Exercise: finding a target electron affinity among films with (001) faces

The task is to find, among 12 films with (001) faces, one with an electron affinity of 1.80 eV within 0.10 eV. Candidates are calculated one after another using r2SCAN in VASP 6.6.1. The crystal structures had been relaxed with LDA before these calculations were carried out.

From previous calculations we already know the band gap of each candidate. These values are collected in the following table.

| candidate | crystal structure | film | band gap (eV) |
|---|---|---|---|
| HfO2(001) | rutile | 6.4 Å | 4.902 |
| MgSiO3(001) | Pnma | 9.5 Å | 4.287 |
| MgO(001) | rock salt | 10.4 Å | 4.338 |
| LaTaO4(001) | P2_1/c | 7.6 Å | 4.535 |
| Si5Se2O8(001) | – | 9 Å, Se at the surface | 2.789 |
| SrS(001) | rock salt | 11.8 Å | 2.811 |
| AgTcO4(001) | I4_1/a | 11.1 Å | 1.246 |
| FeS2(001) | – | 8 Å, S at the surface | 0.894 |
| Ba2SnO4(001) | – | 13 Å, Ba at the surface | 3.163 |
| PbS(001) | rock salt | 14.6 Å | 0.905 |
| RbKF2(001) | – | 11 Å, K at the surface | 6.107 |
| ZrHfO4(001) | P2_1/c | 10.7 Å | 4.152 |

In earlier results for films with (001) faces, crystals with a larger band gap have usually had a smaller electron affinity. The search makes use of this trend.

For MgO(001), the first candidate, the calculated electron affinity is 1.08 eV. Too low. A smaller band gap should help, so Ba2SnO4(001) is next, with a band gap of 3.163 eV. It gives 0.72 eV. This result for Ba2SnO4(001) goes against the rule of thumb, moving away from the target. The band gap is evidently not the only factor, so the search goes on. Since the value is too low, we try Si5Se2O8(001), whose band gap is smaller at 2.789 eV. The result is 4.00 eV. From a straight line through the two most recent results, we need a band gap of about 3.040 eV. SrS(001), with 2.811 eV, is the closest of the remaining candidates and gives 1.89 eV. As this falls within the tolerance, the search ends with this crystal, after four runs in total.